### Finding the biaxial strain in the (001) plane that gives SiGeSn2 (P-4m2) a chosen volume per atom

For SiGeSn2 (P-4m2), we search for the biaxial strain in the (001) plane that brings the volume per atom to 26.93 Å³, accepting any result within 0.06 Å³. All runs use LDA in CP2K 2026.2. Runs are available at 0, +1.2, +2.4 and +3.6 % and at no other settings.

At +3.6 %, the starting point, the calculation yields 27.62 Å³.

The value obtained so far is too high. Since stretching a crystal usually gives it more volume, the next run uses +1.2 %, which gives 26.89 Å³.

The result is close enough to the target of 26.93 Å³, and no further runs are needed.

By interpolation between the runs, exactly 26.93 Å³ would fall at roughly +1.33 %.